For FeNi3B4 (Pm), a mean nearest-neighbour distance of 1.9304 Å is wanted, with a tolerance of 0.0005 Å. The shear strain between [010] and [001] is changed from run to run, and the mean nearest-neighbour distance is calculated each time with PBEsol in the unnamed plane-wave code. It should be kept in mind that runs are possible at 0, +1.8, +3.6 and +5.4 % and at no other settings.

To begin with, a calculation is made at +5.4 %. It gives 1.9257 Å. A value that is too low was found at the first setting, which lies at the edge of the available range. All remaining candidates are on one side of it. +1.8 % is therefore chosen, and the result is 1.9327 Å.

The next setting is found with a straight line through the last two runs, which meets the target at about +3.0 %. At +3.6 %, the nearest setting available, a value of 1.9305 Å is obtained. The result is close enough to the target, 1.9304 Å, and no further runs are needed. In total, three runs were made.